Using SevenNet-l3i5 in SevenNet, we calculate the elastic constant C13 of 9 crystals of space group P-6m2 that contain sulfur one at a time until one reaches 18.29 GPa, within 1.00 GPa.

As a starting point, the following table gives the formation energy of each candidate, taken from earlier calculations.

| candidate | formation energy (eV/atom) |
|---|---|
| Y4As2S3 | −1.6019 |
| BaNa4CS | 0.0910 |
| La2HS2F | −2.3465 |
| VTl2CS | 0.1956 |
| Y4SbAsS3 | −1.5048 |
| Na4CaCS | −0.0254 |
| Y4Sb2S3 | −1.4738 |
| BaSrHf2S6 | −1.7530 |
| SrLi4CS | −0.1826 |

Earlier results for crystals of space group P-6m2 that contain sulfur show that those with a higher formation energy mostly have a lower elastic constant C13. This trend guides the choice among the candidates.

We begin with Y4SbAsS3, for which the calculation gives 38.82 GPa.

This is too high, so a crystal with a higher formation energy is chosen next: Na4CaCS, with a formation energy of −0.0254 eV/atom. It gives 17.58 GPa.

The search thus ends with this crystal, which matches the target of 18.29 GPa within the tolerance. In total it took two runs.